**Selecting from point defects in crystals that contain silicon by substitution energy**

Of 11 point defects in crystals that contain silicon, the aim was to identify one with a substitution energy of 2.31 eV, to within 0.20 eV. The substitution energy was obtained with PBEsol in VASP, candidate by candidate.

The change in volume per atom of each candidate was already known from earlier calculations and is listed below.

```
candidate  crystal structure                      defect  change in volume (%)
Si3Ge3N8                 P-6  Bi-doped, cell of 28 atoms                  4.11
TiSiC2                  P3m1   V-doped, cell of 48 atoms                 −0.61
SrPtSi                 P2_13   K-doped, cell of 24 atoms                  0.51
Y2Si2O7                 C2/m  Sc-doped, cell of 33 atoms                 −2.21
CaMgSi2O6               C2/c  Cu-doped, cell of 40 atoms                  0.19
NbSi2                 I4/mmm  Mo-doped, cell of 27 atoms                 −0.93
CoNiSi4                 R-3m  Au-doped, cell of 24 atoms                  4.10
Pt2Si                 I4/mmm  Sb-doped, cell of 24 atoms                  3.42
Ge2SiN4                   Cc  Ga-doped, cell of 28 atoms                  0.84
RuSi                   P2_13   P-doped, cell of 32 atoms                  0.12
MgSiN2                  R-3m  In-doped, cell of 28 atoms                  4.74
```

Earlier results for point defects in crystals that contain silicon showed that those with a larger change in volume per atom mostly had a higher substitution energy, and this guided the choice of candidates.

1. The calculation for Mo-doped NbSi2, the first candidate, gave −0.16 eV.
2. This was too low, so a crystal with a larger change in volume per atom was tried next: K-doped SrPtSi, with a change in volume per atom of 0.51 %. It gave 1.69 eV.
3. The last two results, joined by a straight line, pointed to a change in volume per atom of about 0.99 %. The nearest remaining candidate, Ga-doped Ge2SiN4 with 0.84 %, gave 0.79 eV.
4. For Ga-doped Ge2SiN4 the result went the wrong way, which showed that the change in volume per atom alone did not determine the outcome. The search was nevertheless continued. To bring the value up, the search moved to a larger change in volume per atom: Sb-doped Pt2Si, with 3.42 %, gave 2.15 eV.

This crystal therefore matched the target of 2.31 eV, and the search was complete after four runs.